Using PET-OMat-S in UPET, we calculate the Young's modulus of 10 crystals that contain potassium one at a time until one reaches 50.4 GPa, within 2.0 GPa. Earlier calculations give the mean nearest-neighbour distance of each candidate, as listed in the following table.

| candidate | structure | mean nearest-neighbour distance (Å) |
|---|---|---|
| KNbCuN2 | P-4m2 | 2.25 |
| K2InAuI6 | P4/mmm | 3.14 |
| KGdIr2Se6 | P4/mmm | 2.66 |
| K2InTl | F-43m | 3.56 |
| KHf2FeO6 | Amm2 | 2.08 |
| K2LiP | Cmcm | 2.89 |
| K2FeAgH6 | P4/mmm | 1.93 |
| K5NaMnCl8 | Immm | 2.84 |
| Cs3K9Zn2Se8 | Cm | 3.00 |
| K3Cd2Cl7 | I4/mmm | 2.78 |

Among crystals that contain potassium, a larger mean nearest-neighbour distance has mostly gone together with a lower Young's modulus in earlier results, and the search makes use of this.

We begin with K5NaMnCl8, for which the calculation gives 22.4 GPa. Since the value is too low, we move to a crystal with a smaller mean nearest-neighbour distance, namely KGdIr2Se6 at 2.66 Å. Its result is 50.9 GPa. This crystal is therefore the one being looked for, and the search stops.